Strain along [001] under uniaxial stress needed to reach a target minimum direct gap in InCuW2O8 (P2)

Using HSE06 in VASP, we determine at which strain along [001] under uniaxial stress the minimum direct gap of InCuW2O8 (P2) comes to 1.581 eV, within 0.010 eV. Before these calculations, the structures had been relaxed with another method, PBEsol. Keep in mind that runs exist only for -2, -1, 0, +1 and +2 %, so the answer must be one of these settings.

The first run, at 0 %, gives 1.540 eV. This is too low, and with only one run it is not yet clear which way to go. A second run is therefore made at -2 %, giving 1.643 eV. From the last two runs, a linear estimate places the target at roughly -0.8 %. The next run is at -1 %, the closest available setting, and yields 1.583 eV. This is close enough to 1.581 eV to stop, after three runs in total.